Finding the biaxial strain in the (100) plane that gives Sr2TaInO6 (C2/m) a chosen band gap

Suppose we want the band gap of Sr2TaInO6 (C2/m) to be 3.88 eV, within 0.01 eV. At which biaxial strain in the (100) plane does this happen? We find out through calculations with PBEsol, run in VASP. Only 0, +1, +2 and +3 % are available as settings for the runs, and any answer must be chosen from among them.

Our first calculation, at +3 %, yields 3.68 eV. Since the first run sat at the edge of the available settings and its value was too low, all remaining candidates lie on one side. Of these, +1 % comes next, and it gives 3.88 eV. With 3.88 eV at +1 %, we have reached the target of 3.88 eV. The search took two runs.